The question is at which pressure the density of GaSe (R3m) reaches 5.579 g/cm³, within 0.030 g/cm³. I answered it with r2SCAN+rVV10 calculations in VASP 6.6.1. We can only run at 0, 1.5, 3 and 4.5 GPa, which means the closest match among those is the best we can report.

Starting at 0 GPa, the result is 5.018 g/cm³.

The value so far is too low. Since pressure raises the density, the next setting to try is 3 GPa, which gave 5.421 g/cm³.

The linear estimate from the last two runs is about 4.2 GPa. I used the nearest available setting, 4.5 GPa, and got 5.564 g/cm³.

That sits within the tolerance of the target, so no further runs are needed. Total: three runs.